Which of 10 crystals of four elements reaches a bulk modulus of 50 GPa, to within 7 GPa? Candidates are calculated in turn with MACE-MPA-0+D3(BJ) in MACE. For each candidate, the formation energy is known from earlier calculations and appears in the following table.

```
candidate           formation energy (eV/atom)
CsRbAs2O4 (Pmc2_1)                     -1.6846
Cd8Te6SeS (Pmm2)                       -0.4134
Y2ZrZnO6 (P2_1/c)                      -3.2491
AlGaCu2O4 (Pnnm)                       -1.8452
SiGeSn2O8 (Pmmm)                       -2.0672
Sr3Si6N2O12 (P-3)                      -2.8910
Rb2ZnNiCl6 (P-3m1)                     -1.5364
WMoTeS3 (Pmn2_1)                       -0.7281
NaLiTa2O6 (Fm-3m)                      -2.7939
Sc2AlInO6 (R3)                         -3.0952
```

For crystals of four elements, earlier results link a higher formation energy with a lower bulk modulus in most cases, which indicates where to look next.

The search opens with Y2ZrZnO6, at 164 GPa. This is too high, so a crystal with a higher formation energy is next: AlGaCu2O4, with -1.8452 eV/atom. It gives 160 GPa. With the result above the target, the search moves to a higher formation energy and takes WMoTeS3 (-0.7281 eV/atom), which gives 53 GPa. This crystal is the one sought, which ends the search after three runs.